Out of 12 films with (110) faces, which one has an electron affinity of 1.755 eV (within 0.100 eV)? To find out, we calculated the electron affinity for the candidates one after the other, using TPSS in VASP. All crystal structures come from an earlier relaxation with r2SCAN.

From earlier calculations we already know the band gap for every candidate. These values are shown here:

```
candidate	crystal structure	film	band gap (eV)
Cd2TeSe(110)	Pmn2_1	8.0 Å	1.169
ZnSe(110)	zinc blende	6.0 Å	2.179
ZnF2(110)	rutile	13.6 Å	3.359
InN(110)	zinc blende	8.9 Å	0.467
InSb(110)	zinc blende	4.7 Å	1.137
H4BrN(110)	P-43m	11.2 Å	4.054
GaAgSe2(110)	I-42d	8.4 Å	1.588
LiInO2(110)	I4_1/amd	9.2 Å	1.764
Na2PtH6(110)	Fm-3m	5.1 Å	4.526
NaI(110)	rock salt	11.3 Å	3.518
AlP(110)	zinc blende	17.4 Å	1.268
SnO2(110)	rutile	13.5 Å	1.066
```

To pick candidates, we used a trend from earlier results for films with (110) faces. There, a larger band gap mostly comes with a smaller electron affinity.

For InSb(110), our first candidate, we get an electron affinity of 3.663 eV. This is too high, so next we tried a crystal with a larger band gap: ZnF2(110), whose band gap is 3.359 eV. It gives 4.837 eV. This goes against the rule of thumb: ZnF2(110) takes us further from the target. Clearly the band gap does not decide everything, so we continued. Being above the target, the result points toward a larger band gap, so we calculate Na2PtH6(110) (4.526 eV) and find 1.793 eV. This matches 1.755 eV within the tolerance, so the search is over.